The aim is to find, among 13 crystals of space group P4/mmm, one with a maximum zone-centre phonon frequency without LO shift of 558.9 cm⁻¹ to within 30.0 cm⁻¹. Candidates are calculated one after another using PET-OMat-S+D3(BJ) in UPET 0.3.1.

The following table lists the mean nearest-neighbour distance of each candidate, known from earlier calculations.

| candidate | mean nearest-neighbour distance (Å) |
|---|---|
| Rb2ICl | 3.5578 |
| YAl2InN4 | 2.1721 |
| K3HI2 | 3.0933 |
| Rb2SnPbBr6 | 3.1507 |
| K5PH2 | 2.7614 |
| YSc2AlN4 | 2.0916 |
| Rb3HI2 | 3.2815 |
| Cs3HI2 | 3.4798 |
| CsRbSn2I6 | 3.3447 |
| Rb2SnPbCl6 | 3.0080 |
| Na5PH2 | 2.4062 |
| Ba2ZrSnO6 | 2.2573 |
| CsRbPb2Br6 | 3.1949 |

For crystals of space group P4/mmm, earlier results indicate that the maximum zone-centre phonon frequency without LO shift is mostly lower where the mean nearest-neighbour distance is larger. This trend guides the choice.

First in line is Cs3HI2. Its calculated maximum zone-centre phonon frequency without LO shift is 493.5 cm⁻¹.

A smaller mean nearest-neighbour distance is needed after this low result, and CsRbSn2I6, at 3.3447 Å, is calculated next, giving 118.1 cm⁻¹.

With CsRbSn2I6, the value moves away from the target despite the rule of thumb, so the mean nearest-neighbour distance cannot be all that counts. The search proceeds. Since the result falls short of the target, the next candidate is Na5PH2, with a smaller mean nearest-neighbour distance of 2.4062 Å. Its result is 780.8 cm⁻¹.

Joining the last two results by a straight line gives a mean nearest-neighbour distance of roughly 2.7204 Å for the target. With a mean nearest-neighbour distance of 2.7614 Å, K5PH2 is the closest of those left, and its result is 714.7 cm⁻¹.

The value is above the target. Moving to a larger mean nearest-neighbour distance, the search turns to K3HI2 (3.0933 Å), which gives 632.1 cm⁻¹.

A linear estimate puts the target at a mean nearest-neighbour distance of about 3.3874 Å. Of the remaining crystals, Rb3HI2 is nearest, at 3.2815 Å, and it yields 555.3 cm⁻¹.

In total six runs were needed to find the crystal that was looked for.